Goal: the share of S replaced by Se at which WS2 (single layer) has a mean nearest-neighbour distance of 2.4693 Å, within 0.0060 Å. Calculations with PBEsol in GPAW 26.7.0. The settings are limited to 0, 16.7, 66.7, 83.3 and 100 %.

The first setting, 16.7 %, gives 2.4123 Å. Too low, and the direction is not yet known, so a second run at 83.3 %: 2.4672 Å. That meets the target of 2.4693 Å within tolerance after two runs. Search complete.